Target for BaGe2 (I4_1/amd): mean nearest-neighbour distance of 2.740 Å, tolerance 0.005 Å. The setting varied is share of Ge replaced by Si. Calculations use PBEsol in VASP. Only 0, 25, 62.5, 87.5 and 100 % are open for calculation.

Starting at 0 %: 2.766 Å. Starting at an end of the range gave a value that was too high. That leaves settings on one side only. The next run uses 25 % and gives 2.738 Å. This is within tolerance of the target, so the search ends.